Here I determine, with PBEsol calculations in GPAW, the pressure at which GeTe (R3m) has a volume per atom of 24.56 Å³ within 0.10 Å³. Only the settings 0, 1.5, 3 and 6 GPa can be calculated here.

The first run, at 0 GPa, gives 26.04 Å³. The last result was too high. Since pressure lowers the volume per atom, the target lies toward 3 GPa, and that run gave 24.61 Å³. With this, the search is done. The result is within the tolerance, and it took two runs.